This experiment determines, with PET-OMAD-S in UPET 0.3.1, the share of In replaced by Ga at which In2AsP (Pmn2_1) has a lattice parameter b within 0.030 Å of 7.062 Å. Only the settings 0, 25, 50, 75 and 100 % are available for the calculations.

An initial run at 100 % returns 6.775 Å. Since the result at the extreme setting was already too low, the search continues on the one remaining side with 75 %, which gives 6.913 Å.

Drawing a straight line through the two latest results puts the target near 48 %, so the next run is at 50 %. It gives 7.070 Å. With this result inside the tolerance, the search is concluded.